This section searches 11 crystals that contain lithium for one with a bulk modulus of 97.17 GPa. A deviation of 4.00 GPa is allowed. Each candidate is calculated separately with MACE-MPA-0 in MACE.

For each candidate, the mean nearest-neighbour distance is already known from earlier work. The table shows these values.

```
candidate	structure	mean nearest-neighbour distance (Å)
LiZnP	half-Heusler	2.4919
Li2TiCoO4	P1	1.9838
Li4Mg3Hg	Im-3m	2.9251
LiInTe2	R3m	2.7495
Li4ZnP2	R-3m	2.4242
Li2AlInTe4	I-4	2.6953
Li2GaInO4	C2/m	2.0671
Li2ZnGeO4	C2/m	1.9908
Li4Mg4AsP3	P-43m	2.6071
Li12Bi3Sb	Pm-3m	2.8762
Li2ZrSiO5	P4/nmm	1.8217
```

Among crystals that contain lithium, a larger mean nearest-neighbour distance mostly goes with a lower bulk modulus. This is known from earlier results. It helps us choose the next candidate. The first candidate is Li2TiCoO4. Its bulk modulus comes out as 111.79 GPa. The last result is above the target. So I looked for a larger mean nearest-neighbour distance. Li2GaInO4 has a mean nearest-neighbour distance of 2.0671 Å and gives 97.30 GPa. The target of 97.17 GPa is met within the tolerance. The search over crystals took two runs.